Which share of Ge replaced by C gives SiGe4Sn3 (P3m1) a density of 4.98 g/cm³, within 0.05 g/cm³? We find out by calculation with PET-OMat-S in UPET. Only the settings 0, 50, 75 and 100 % are open to us.

At 50 %, the first run yields 5.59 g/cm³.

The value lies above the target. One point does not fix the direction. So we try 100 % next, which gives 5.98 g/cm³.

We moved in the wrong direction. The next setting, 0 %, lies on the other side. The result is 5.01 g/cm³.

This meets the target within the tolerance. The search took three runs.

For reference, the next table gathers all of these runs in the order in which they were done.

| share replaced (%) | density (g/cm³) |
|---|---|
| 50 | 5.59 |
| 100 | 5.98 |
| 0 | 5.01 |